Calculations with PBEsol in GPAW are made one candidate at a time to find which of 15 crystals of four elements has a minimum direct gap of 3.16 eV, within 0.10 eV.

The mean nearest-neighbour distance of each candidate is known from earlier calculations and is listed below.

```
candidate           mean nearest-neighbour distance (Å)
HfAl2PbO6 (P4/mmm)                               1.9855
ScAl2BiO6 (R3)                                   1.9591
SrCdAsI (Pmm2)                                   2.8184
SiGeSnN4 (Cm)                                    1.9063
Ba3Hf2SnO9 (P-3m1)                               2.2448
KSc2AgSe4 (P2/m)                                 2.7473
Mg3Zn3Te5Se (P3m1)                               2.6404
MgAl4PbO8 (F-43m)                                1.9757
LaNbSi2O8 (I-4m2)                                1.7515
K2TaNbO6 (P4mm)                                  2.1098
Ge4PbTe3Se2 (Cm)                                 2.7692
Mg2ScCuS4 (I-42m)                                2.3620
RbSrInP2 (P-4m2)                                 2.9389
KAgB2H8 (P3m1)                                   1.3904
TaNbCu6Te8 (P-42m)                               2.5836
```

Among crystals of four elements, those with a larger mean nearest-neighbour distance have mostly had a smaller minimum direct gap in earlier results, and the search uses this as a guide.

For TaNbCu6Te8, the first candidate, the minimum direct gap comes out as 1.26 eV. Since the value falls short of the target, a crystal with a smaller mean nearest-neighbour distance is chosen next. This is SiGeSnN4, at 1.9063 Å, which gives 1.10 eV. The result for SiGeSnN4 moved away from the target, contrary to the working rule, so the mean nearest-neighbour distance does not determine the outcome alone. The search continues. Since the value falls short of the target, a crystal with a smaller mean nearest-neighbour distance is chosen next. This is KAgB2H8, at 1.3904 Å, which gives 3.16 eV. The search ends here, since this crystal meets the target within the tolerance.